Here we search for the uniaxial strain along x that gives GaAs (zinc blende) a shortest interatomic distance of 2.431 Å, with a tolerance of 0.001 Å, by running PBEsol calculations in the unnamed code. Runs are available at -2.65, -1.97, -0.48 and 0 % and at no other settings.

A first calculation at 0 % yields 2.451 Å. The value so far is too high. We know that stretching a crystal usually moves its atoms apart, so the next setting to try is -0.48 %. It gives 2.447 Å.

A linear estimate from the last two runs points to about -2.40 %. The nearest setting available is -2.65 %, and there the result is 2.429 Å. The runs at -2.65 % and -0.48 % fall on either side of the target. We therefore try -1.97 %, which lies between them, and get 2.435 Å. The search ends without a match. The settings -2.65 % and -1.97 % sit next to each other, and the target of 2.431 Å falls between their results, yet both miss the tolerance. Of the two, -2.65 % comes closest with 2.429 Å. If we draw a straight line between the two results, it meets the target at roughly -2.42 %.